Using VASP 6.6.1 and PBE+D3(BJ), we sought the biaxial strain in the (010) plane at which the mean nearest-neighbour distance of NbW3S8 (Pmm2) comes to 2.418 Å, with a tolerance of 0.001 Å. We can run at -1, -0.5, 0, +0.5 and +1 % and at no other setting.

Starting at -1 %, we obtain 2.407 Å.

The current value is too low. Stretching a crystal usually moves its atoms apart, so -0.5 % is the next choice, and it gives 2.410 Å.

From a straight line through the last two runs, the estimate is +0.83 %. The run at +1 %, nearest to it, gives 2.419 Å.

The target, 2.418 Å, is met within tolerance, and the search ends.